## Which of the crystals that contain niobium has the wanted band gap

Which of 14 crystals that contain niobium has a band gap of 3.33 eV, within 0.20 eV? To find out, I calculated the band gap for one candidate at a time. I used HSE06 in VASP. The structures used here come from an earlier relaxation with PBEsol.

The mean atomic mass is already known for every candidate. It is listed in the table below.

\begin{tabular}{lrr}
\hline
candidate & structure & mean atomic mass (u) \\
\hline
ScTaNbAlO8 & Cm & 39.48 \\
Lu2NbVO8 & C2 & 51.81 \\
LiNbS3 & Amm2 & 39.21 \\
TaNbCrN3 & P3m1 & 61.31 \\
Nb3GeN & Cmcm & 73.07 \\
NbCu3O4 & P-43m & 43.44 \\
NbAs2 & Pa-3 & 80.92 \\
LuNbO4 & P2\_1 & 55.31 \\
Y2TaNbO8 & P1 & 48.30 \\
LiNbO3 & C2/m & 29.57 \\
Nb2MoN3 & P-6m2 & 53.96 \\
NbCoO4 & C2/m & 35.97 \\
Nb2Pb3O8 & C2 & 71.95 \\
TaNb4P5 & P-6m2 & 70.74 \\
\hline
\end{tabular}

We use a trend to guide the search. For crystals that contain niobium, earlier results link a higher mean atomic mass to a smaller band gap in most cases. First, LiNbO3 is calculated. The result is 5.17 eV. Since the value is too high, the search moves to a higher mean atomic mass. The next candidate is NbCu3O4, with 43.44 u. It gives 1.87 eV. Following a linear estimate, the target should lie at a mean atomic mass of about 37.30 u. No remaining crystal is closer to this than NbCoO4, at 35.97 u. Its result is 3.32 eV. The result lies within the tolerance. This crystal is the answer, found after three runs.